This exercise finds the share of As replaced by Sb giving CdSiAs2 (I-42d) a shear modulus of 26.6 GPa, within 0.3 GPa. All runs are r2SCAN calculations in VASP. The calculations can be set up for the following settings and no others: 0, 25, 50, 75 and 100 %.

The first run, at 50 %, gives 29.0 GPa. Too high, but a single point does not tell the direction. The second run, at 75 %, gives 27.6 GPa. Fitting a straight line to the last two results puts the target near 93 %. The run at 100 %, the nearest setting, gives 25.9 GPa. The search ends without a setting inside the tolerance. The results for 75 % and 100 %, which are neighbours, enclose the target of 26.6 GPa. Of these, 100 % comes closest with 25.9 GPa. Drawing a straight line between them gives about 90 % for the target.